We look for the biaxial strain in the (001) plane at which TeH4C9N2 (C2/m) has a strain normal to the plane of -0.419 %. A difference of 0.060 % is allowed. The runs use HSE06+D3(BJ) in the unnamed plane-wave code. Only a fixed set of settings can be used. These are -2, -1, +1 and +2 %.

At -1 %, the first run gives 0.181 %. So far the result is too high. Because a crystal that is stretched in a plane usually gets thinner across it, the next setting is +2 %. It gives -0.651 %. Fit a straight line to the last two points. It predicts the target at about +1.2 %. So we try +1 %, which gives -0.408 %. This is close enough to -0.419 %. The search ends after three runs.